# Search among crystals of space group P31m that contain nitrogen for a target band gap

Which of 11 crystals of space group P31m that contain nitrogen has a band gap of 2.2 eV, within 0.1 eV? Candidates are calculated one after another with PBEsol in VASP.

Earlier calculations give the following values of mean nearest-neighbour distance for the candidates.

\begin{tabular}{lr}
\hline
candidate & mean nearest-neighbour distance (Å) \\
\hline
Al6AsN5 & 1.940 \\
TaWCN & 2.189 \\
TaNbCN & 2.230 \\
Sc6Al3GaB2N12 & 1.864 \\
ZrHf3Ti2C3N3 & 2.203 \\
Ta2NbV3N6 & 1.895 \\
ScIn5N6 & 2.130 \\
Sc2AlGa3P5N & 2.237 \\
Al2InB3N6 & 1.662 \\
YSc3Ga3In2N9 & 2.177 \\
ScAl3In2N6 & 1.948 \\
\hline
\end{tabular}

Earlier results for crystals of space group P31m that contain nitrogen show that those with a larger mean nearest-neighbour distance mostly have a smaller band gap. This is used to guide the choice of candidates. The first candidate is ZrHf3Ti2C3N3, with a band gap of 0.0 eV. Too low. A smaller mean nearest-neighbour distance is chosen next, that of Sc6Al3GaB2N12 (1.864 Å), which yields 2.2 eV. This crystal is therefore the one that was sought, and the search ends.